For BeTe (NiAs type), the density depends on pressure. Which value gives 7.244 g/cm³, within 0.060 g/cm³? SCAN calculations in VASP 6.6.1 decide. For this search, the available settings are 0, 5, 10 and 20 GPa. Values in between cannot be calculated.

The first run, at 0 GPa, gives 5.940 g/cm³. We know that pressure raises the density. The current value is too low. This points to 10 GPa as the next setting. The result is 6.658 g/cm³. By a straight line through the last two points, the target lies at about 18.2 GPa. The run at 20 GPa, the nearest setting, gives 7.211 g/cm³. Close enough. The target of 7.244 g/cm³ is reached, and the search ends after three runs.